Calculations with Tersoff in LAMMPS were used to find the strain along [11-20] under uniaxial stress at which SiGe (wurtzite) attains a mean nearest-neighbour distance of 2.388 Å, within 0.001 Å. Only the values -4.5, -3, -1.5 and 0 % can be sampled in the calculations.

Initially, a value of 2.400 Å was obtained at 0 %.

The result up to this point was too high. This, together with the fact that stretching a crystal usually moves its atoms apart, led to -3 % being calculated next, and 2.379 Å was obtained.

A linear estimate from the last two runs places the target near -1.7 %. The run was made at -1.5 %, the closest setting available, and gave 2.388 Å.

The value agrees with the target of 2.388 Å within the tolerance, and the search was therefore stopped after three runs.